Which of 14 crystals of space group I-4m2 has a density of 2.381 g/cm³, to within 0.300 g/cm³? I answer it with r2SCAN in VASP 6.6.1, one candidate after another. The mean atomic mass is known for all candidates, as listed below.

```
candidate     mean atomic mass (u)
LiLaTa2O7                       56
Ga2InSb2P                       88
Ga3SbAs2                        80
Y2H2C                           38
SmGa3Au                        111
GaIn2SbAs2                      95
Sc2H2C                          21
Mg5SeS4                         33
Mg4CdSe3S2                      51
Sc2AlInN4                       36
Hf3W2C5                         96
La2H2C                          58
Al2BAs3                         48
ScGeSbTe2Se2                    93
```

The choice follows a trend from earlier results for crystals of space group I-4m2: a higher mean atomic mass mostly comes with a higher density.

First comes Ga2InSb2P. Its density is 5.281 g/cm³. Since the result lies above the target, I pick LiLaTa2O7, whose mean atomic mass is lower at 56 u. It gives 6.941 g/cm³. LiLaTa2O7 goes the wrong way, contrary to the rule of thumb. The mean atomic mass alone does not decide the result. Since the result lies above the target, I pick Sc2H2C, whose mean atomic mass is lower at 21 u. It gives 2.008 g/cm³. From the last two results, a straight line gives about 24 u for the mean atomic mass. I take Mg5SeS4 (33 u), the nearest candidate left, and get 2.347 g/cm³. This meets the target 2.381 g/cm³ within the tolerance, and the search ends with this crystal.